This page tracks a search: what strain along [010] under uniaxial stress brings the maximum atomic spin moment of Co2IrRu (C2/m) to 1.191 μB, to within 0.004 μB? The calculations use PBE in VASP 6.6.1. We can run the calculations only at -1.6, -0.8, 0, +0.8 and +1.6 %.

The first run, at -1.6 %, gives 1.182 μB. We begin at the edge of the range and get a value that is too low. This leaves one direction open, so we continue with 0 % and obtain 1.210 μB.

Fitting a straight line to the last two runs puts the target near -1.09 %. We take -0.8 %, the closest setting, which yields 1.193 μB. This lies within the tolerance, so the search stops here after three runs.